Which of 11 films with (010) faces has an ionisation energy of 4.9 eV, within 0.1 eV? We calculate the ionisation energy for one candidate at a time with PBEsol in VASP. Earlier calculations give the mean nearest-neighbour distance of each candidate, as listed below.

| candidate | crystal structure | film | mean nearest-neighbour distance (Å) |
|---|---|---|---|
| Al2GaAs2P(010) | Imm2 | 11.9 Å | 2.391 |
| Mg2SiO4(010) | Pbam | 13.2 Å | 1.849 |
| Ga4InSb4P(010) | Cm | 4.3 Å | 2.509 |
| Zn5SeS4(010) | Cm | 3.8 Å | 2.254 |
| SiO2(010) | Cc | 8.7 Å | 1.579 |
| Ge2BiSbTe5(010) | Cm | 6.1 Å | 2.760 |
| TiO2(010) | Pbca | 13.8 Å | 1.867 |
| SiGeO4(010) | Pc | 14.2 Å | 1.646 |
| AlGa3Sb4(010) | Cm | 4.3 Å | 2.611 |
| AlAgO2(010) | Pna2_1 | 10.3 Å | 1.875 |
| ZrHfO4(010) | P2_1/c | 9.7 Å | 1.999 |

The search draws on earlier results for films with (010) faces, which show that a larger mean nearest-neighbour distance mostly comes with a lower ionisation energy. The first candidate is Al2GaAs2P(010), with an ionisation energy of 5.3 eV. To bring the result down toward the target, we choose a larger mean nearest-neighbour distance: Ga4InSb4P(010) with 2.509 Å, giving 5.0 eV. That identifies the crystal in question, which ends the search after two runs.